### Searching among crystals of four elements for a wanted effective electron mass

The task is to find, among 10 crystals of four elements, a crystal with an effective electron mass of 0.79 mₑ, give or take 0.02 mₑ. Calculations with PBE+D3(BJ), carried out in CP2K, are made for one candidate after another. It should be kept in mind that the geometries come from a prior relaxation with PBE. Before the search begins, it helps to recall the band gap of each candidate, which earlier calculations have already provided. These values are given in the following table.

| candidate | structure | band gap (eV) |
|---|---|---|
| ZnCd3Te2Se2 | Cmm2 | 0.462 |
| Al3In2As3P2 | Cm | 1.069 |
| Zn3GaInO6 | R3m | 0.938 |
| MgZn2CdTe4 | Cm | 1.055 |
| Li6AsPO8 | Pm | 4.408 |
| SiGe2SnO8 | Pmmm | 1.327 |
| AlGaCu2Te4 | I-4 | 0.397 |
| Al4Sb2AsP | P-42m | 0.652 |
| Ga2In2SeS3 | Pm | 1.603 |
| MgZn2Cd3O6 | Cm | 0.371 |

Since earlier results for crystals of four elements show that a larger band gap mostly goes with a larger effective electron mass, the band gap of each candidate serves as a guide in choosing which one to try.

The search begins with Zn3GaInO6, which yields 0.17 mₑ.

The result falls short of the target. We therefore choose Li6AsPO8, with its larger band gap of 4.408 eV, and the calculation gives 0.78 mₑ.

With that, the search is over, since this crystal matches the target within the tolerance after two runs.